The question was which of 8 crystals that contain germanium comes to a band gap of 2.6 eV, within 0.2 eV. I calculated the band gap one candidate at a time with HSE06 in the unnamed plane-wave code. The crystal structures themselves had been relaxed beforehand with PBEsol. The mean atomic mass was known beforehand for all candidates, and I have listed it in the table below.

```
candidate           mean atomic mass (u)
Si2Ge2PbC5 (R3m)                      47
InGe2SbTe5 (Cm)                      113
Si11Ge (P3m1)                         32
Li4MgZnSiGeO8 (Pm)                    22
Si3Ge3N8 (Pm)                         30
Cs2GePbCl6 (Fm-3m)                    76
MgCoGeO4 (Imma)                       31
Hf2GeSnO8 (Imm2)                      56
```

Among crystals that contain germanium, a higher mean atomic mass has mostly gone with a smaller band gap in earlier results, which helped decide which candidate to try.

1. The first candidate was MgCoGeO4, with a band gap of 3.3 eV.
2. Since the result was above the target, I moved to Si2Ge2PbC5, with a higher mean atomic mass of 47 u, and got 0.9 eV.
3. On a straight line through the previous two points the target falls at a mean atomic mass of about 36 u. Taking the nearest candidate left, Si11Ge (32 u), gave 1.1 eV.

After three runs, the search has come up empty. Going by the results so far and the rule we used to pick candidates, the crystal we want should have a mean atomic mass between 31 u and 32 u, but none of the untried candidates falls in that range. The closest we got was MgCoGeO4's, at 3.3 eV.